Exercise: setting the mean nearest-neighbour distance of Si2Ge (Cm) by changing the strain along [010] under uniaxial stress

Here the task is to tune the strain along [010] under uniaxial stress until the mean nearest-neighbour distance of Si2Ge (Cm) is 2.3691 Å, within 0.0004 Å. The runs are done with Tersoff in LAMMPS 22 Jul 2025. The available runs cover -0.8, 0, +0.8 and +1.6 %, and no other settings.

Starting at +0.8 %, we obtain 2.3747 Å. We move to -0.8 %, since the value so far is too high and stretching a crystal usually moves its atoms apart. This run gives 2.3689 Å. The result is within the tolerance, and the search is finished after two runs. By interpolation, the setting for exactly 2.3691 Å is about -0.745 %.